### The strain along a shortest lattice vector under uniaxial stress at which WMoTe4 (single layer) reaches a given density of states at the Fermi level

To find the strain along a shortest lattice vector under uniaxial stress at which WMoTe4 (single layer) has a density of states at the Fermi level of 0.170 states/eV per atom (within 0.005 states/eV per atom), calculations were run with PBEsol using the unnamed code. The settings covered by the runs are -2, -1, 0, +1 and +2 %. No other settings can be checked with this data.

At 0 %, the first calculation gives 0.189 states/eV per atom.

This is too high. With one run it is not yet clear which way to go, so a second run is made at +1 %. It gives 0.172 states/eV per atom. The result is within the tolerance, so the search stops here.